**Finding the shear strain between [100] and [001] at which AgBiTeO (P4/nmm) reaches a given mean nearest-neighbour distance**

I looked for the shear strain between [100] and [001] at which the mean nearest-neighbour distance of AgBiTeO (P4/nmm) comes to 2.5870 Å, within 0.0010 Å, using PET-OMAD-S in UPET. We can only run the calculations at 0, +1.12, +2.25 and +3.38 %.

Starting at +2.25 % gives 2.5973 Å.

That is too high, and one run does not show which way to go, so the second run is at +1.12 %. It gives 2.6074 Å.

Drawing a straight line through the last two results puts the target near +3.4 %. I ran the nearest setting, +3.38 %, and got 2.5876 Å.

So the setting is +3.38 %: it gives 2.5876 Å, close enough to 2.5870 Å.